## Which pressure gives VSi2B (R3m) the desired mean nearest-neighbour distance

For VSi2B (R3m), we search for the pressure that gives a mean nearest-neighbour distance of 2.202 Å within 0.003 Å. The runs use PBE in VASP 6.6.1. Calculations are available only at 0, 2, 4 and 8 GPa.

The first run, at 0 GPa, gives 2.227 Å. So far the value is too high. The next setting is 4 GPa, chosen because pressure usually brings the atoms closer together. It gives 2.211 Å.

A linear estimate from the last two runs gives about 6.2 GPa. We run at 8 GPa, the closest setting, and obtain 2.196 Å. Results for 4 GPa and 8 GPa enclose the target of 2.202 Å. These settings are neighbours, and both miss the tolerance. The best result is 2.196 Å, for 8 GPa. Interpolating linearly gives an estimate of about 6.4 GPa.